For AlGa4P5 (R3m), the shear strain between [11-20] and [1-100] is sought at which the mean nearest-neighbour distance equals 2.371 Å to within 0.001 Å. The calculations use vdW-DF-C09 in SIESTA. The available settings are limited to 0, +2.25, +4.5 and +6.75 %, and no runs can be made at other values.

The first run, at 0 %, gives 2.377 Å. Since the first run was made at an extreme setting and returned a value that was too high, the search can continue in one direction only. The next run used +4.5 % and gave 2.362 Å.

By a linear estimate from the last two runs, the target lies near +1.8 %. The closest available setting, +2.25 %, gives 2.370 Å. The result lies within the tolerance of the target value, so the search is complete after three runs.